## On the pressure required for a chosen band gap in Sr2HfSnO6 (P4/mmm)

At which pressure does the band gap of Sr2HfSnO6 (P4/mmm) come to 2.91 eV, within 0.02 eV? This question is addressed by TPSS calculations performed with VASP. Structural relaxation was carried out beforehand at the PBE level. The settings considered here are limited to 0, 1.5, 3 and 4.5 GPa.

A first run is performed at 0 GPa and gives 2.56 eV.

The starting setting lay at the end of the available range and produced a value that was too low. Only settings on one side are thus admissible, and 3 GPa, tested next, gives 2.79 eV.

The last two runs, joined by a straight line, indicate a setting of about 4.6 GPa. The nearest available choice is 4.5 GPa, returning 2.90 eV.

As this matches 2.91 eV within the tolerance, the procedure is complete after three runs.